Selection from crystals of 5 elements by band gap

To identify which of 12 crystals of 5 elements has a band gap of 1.668 eV, within 0.200 eV, candidates are calculated singly with r2SCAN in GPAW 26.7.0. Values of formation energy for all candidates are available from previous calculations:

```
candidate,structure,formation energy (eV/atom)
ScAlSnPbO6,R3,-2.4693
In4Cu2AsPSe4,C222,-0.4986
Rb2KAsCl5F,I4mm,-1.8339
AlGaCdTe2S2,C2,-0.7460
TiTaVWC2,Pm,-0.5828
CdAgHCO3,P-6m2,-0.8253
Ti4Pb2ClO9F,Cm,-2.8016
Rb2SnI4BrCl,I4mm,-1.3252
Al3GaIn2Sb5As,Cm,-0.2880
BaSrZrSnO6,F-43m,-3.0379
AlNi2Cu3AgSn,Pmm2,-0.0520
Zn2Pb2SbAsP2,P1,-0.0822
```

The choice of candidates follows a trend seen in earlier results for crystals of 5 elements, where a higher formation energy mostly goes with a smaller band gap.

For CdAgHCO3, the first candidate, the band gap comes out as 2.246 eV.

This is above the target, so the next candidate has a higher formation energy: In4Cu2AsPSe4, with a formation energy of -0.4986 eV/atom. It gives 0.000 eV.

A straight line through the last two results puts the target at a formation energy of about -0.7412 eV/atom. Of the remaining candidates, AlGaCdTe2S2 comes nearest (-0.7460 eV/atom) and gives 1.677 eV.

The result agrees with the target of 1.668 eV within the tolerance. The search ends with this crystal.